The aim is to find the biaxial strain in the (001) plane at which SnO2 (rutile) attains an isotopically pure lattice thermal conductivity at 300 K of 43.26 W/(m K) (tolerance 0.10 W/(m K)). Calculations with PET-MAD-S 1.6 in UPET are used to answer this. The runs were restricted to -0.75, 0, +0.75 and +1.5 %, and no other settings can be evaluated.

The run at 0 % returns 45.45 W/(m K).

Being too high, the result calls for a second run to establish the direction. At +1.5 %, the value is 43.22 W/(m K).

The target is thereby reached within the tolerance, which ends the search after a total of two runs.

By interpolation, a value of precisely 43.26 W/(m K) corresponds to roughly +1.473 %.